We look for the share of Te replaced by Se at which ZnBe2CdTe4 (Cm) has a formation energy of -0.1991 eV/atom. A deviation of up to 0.0200 eV/atom is accepted. Each run is a revPBE+D3 calculation with SIESTA 5.4.2. Only the settings 0, 25, 50, 75 and 100 % are available for runs.

The first run, at 75 %, gives -0.5185 eV/atom.
We are below the target. With one point the direction is unclear, so the next run is at 50 %. It yields -0.3928 eV/atom.
A linear estimate from the last two points puts the target near 11 %. We run 0 %, the closest setting. It gives -0.2127 eV/atom.
The result falls within the tolerance. The search is done, with three runs in total.

Below is a record of each run. The first row is the first run made.

| share replaced (%) | formation energy (eV/atom) |
|---|---|
| 75 | -0.5185 |
| 50 | -0.3928 |
| 0 | -0.2127 |